For KAsO2 (Pbcm), the task is to tune the biaxial strain in the (100) plane until the band gap is 3.93 eV, within 0.01 eV. Each setting is calculated with SCAN in VASP. The crystal structures were relaxed beforehand with PBEsol, a different method from the one used for these values. The available settings are -2, -1, 0, +1 and +2 %, and any answer must come from this list.

Our first calculation was done at 0 %. It gives 4.02 eV. That is too high, and one run does not tell us which way to go, so we made a second run at -1 %. It gives 3.98 eV. A linear estimate from the two most recent runs gives about -2.3 %. The nearest available setting is -2 %, which yields 3.94 eV. This result is inside the tolerance, so the search is complete.

The following table gives every run from this report, listed in the order in which it was done.

```
strain (%)  band gap (eV)
0                    4.02
-1                   3.98
-2                   3.94
```